A minimum direct gap of 0.979 eV, with a tolerance of 0.070 eV, is to be found among 10 crystals that contain selenium. Each candidate is calculated separately with revPBE+D3(BJ) in SIESTA 5.4.2.

The following table lists the previously calculated formation energy of each candidate.

```
candidate           formation energy (eV/atom)
MgCd2Te2Se (P3m1)                      −0.4561
Ga8Te2Se3S3 (P3m1)                     −0.5726
Cd3Se2S (I-4m2)                        −0.5638
CdSe (zinc blende)                     −0.5055
Ga2SeS (P-3m1)                         −0.6799
In8Te2Se3S3 (P3m1)                     −0.4835
Zn3Se2S (I-4m2)                        −0.6034
Mg3Se2S (I-4m2)                        −1.3207
In2SeS (P-3m1)                         −0.5748
BaMgTeSe (R3m)                         −1.5075
```

Previous results on crystals that contain selenium were used as a guide. For these, a higher formation energy has mostly been accompanied by a smaller minimum direct gap.

The search begins with MgCd2Te2Se. Its minimum direct gap comes out as 0.775 eV. Too low a value is obtained, so the search moves to a lower formation energy. Cd3Se2S, at −0.5638 eV/atom, gives 0.970 eV. The search therefore stops here, since this is the crystal that was sought.